How the biaxial strain in the (001) plane can be chosen to give RbMg4ScAs4 (P2/m) a set minimum direct gap

The question for RbMg4ScAs4 (P2/m) is this: at which biaxial strain in the (001) plane does its minimum direct gap come to 0.488 eV, within 0.004 eV? Calculations with PBE in SIESTA will tell us. The geometries entering these calculations come from a prior relaxation with PBEsol. In answering this, we are restricted to the settings at which a run can be made, namely 0, +1, +2 and +3 %.

The search opens with a run at 0 %, which gives 0.568 eV. A value that is too high at an end of the range tells us which way to go, since settings exist on one side only. The next step is +2 %, and this run gives 0.549 eV. Since the last step helped but did not reach the target, we go further, to +3 %, where the calculation gives 0.485 eV. The result therefore lies close enough to the target of 0.488 eV, and we stop after three runs. Between the runs, interpolation puts the point of exactly 0.488 eV near +2.95 %.